A crystal with a set Young's modulus, sought among crystals that contain calcium

We look among 14 crystals that contain calcium for one with a Young's modulus of 80.41 GPa, within 6.00 GPa. The candidates are calculated one after the other with SevenNet-0, using SevenNet.

The following table shows the formation energy of the candidates, as found in earlier calculations.

\begin{tabular}{lr}
\hline
candidate & formation energy (eV/atom) \\
\hline
Ca3SnO (Pm-3m) & -1.67 \\
BaCaScNbO6 (R3) & -3.09 \\
Rb2SrCaBr6 (P2\_1/c) & -2.09 \\
CaYPS (P4/mmm) & -1.81 \\
Ca3SnSe (Pm-3m) & -0.93 \\
Ca3SnS (Pm-3m) & -1.14 \\
Ca2Hg3Sn (R-3m) & -0.40 \\
CaAgAs (P-62m) & -0.78 \\
Ca3SeO2 (P-3m1) & -2.48 \\
BaCa3O (Pm-3m) & -0.94 \\
Ca3PbF8 (Pm-3m) & -3.51 \\
SrCaSn2O6 (P4/mmm) & -2.17 \\
Ca6SnO8 (Fm-3m) & -2.76 \\
CaLi5 (P6/mmm) & 0.02 \\
\hline
\end{tabular}

The choice is guided by earlier results for crystals that contain calcium, in which those with a higher formation energy mostly have a lower Young's modulus.

Starting with Rb2SrCaBr6, we obtain a Young's modulus of 17.46 GPa. Since the value falls short of the target, the next candidate should have a lower formation energy. This is Ca3PbF8, at −3.51 eV/atom, which yields 79.99 GPa. Since this agrees with 80.41 GPa, the crystal sought has been found, after two runs.